Among 9 crystals of space group I-4m2 that contain oxygen, I want the one whose net spin moment per atom comes to 0.19 μB within 0.04 μB. The net spin moment per atom is calculated with PBE in CP2K, candidate by candidate. From earlier calculations I already have the density of states near the Fermi level of each candidate:

\begin{tabular}{lr}
\hline
candidate & DOS within 0.2 eV of the Fermi level (states/eV per atom) \\
\hline
TiVO4 & 0.54 \\
NbMnO4 & 0.24 \\
TiNbO4 & 0.56 \\
CdCu2O3 & 0.02 \\
TiTaO4 & 0.69 \\
Li2MnFeO4 & 0.33 \\
HfVO4 & 0.58 \\
VWO4 & 0.48 \\
CdCo2O3 & 0.49 \\
\hline
\end{tabular}

For crystals of space group I-4m2 that contain oxygen, earlier results suggest that the net spin moment per atom is mostly smaller where the density of states near the Fermi level is higher. I pick candidates on that basis.

I begin with VWO4 and get 0.43 μB. Above target, so I go to HfVO4, with a higher density of states near the Fermi level of 0.58 states/eV per atom, and get 0.17 μB. This crystal meets the target of 0.19 μB, and the search is over.